Calculations with PBE in VASP 6.6.1 are used to find at which biaxial strain in the (11-20) plane the minimum direct gap of Al3As2P (P3m1) equals 1.77 eV, within 0.02 eV. Calculations are available only at 0, +0.5, +1 and +1.5 %.

The search begins at +1.5 %, which gives 1.72 eV.

The search began at the end of the range of settings, where the result came out too low. This leaves settings on one side only. With +0.5 % the calculation gives 1.89 eV.

On a straight line through the last two runs, the target falls at roughly +1.21 %. The next run is therefore at +1 %, which gives 1.81 eV.

The settings +1 % and +1.5 % are neighbours, and the target of 1.77 eV lies between their results, yet neither result falls within the tolerance. The closer of the two is +1 %, with 1.81 eV. A straight line between the two results would reach the target at about +1.22 %.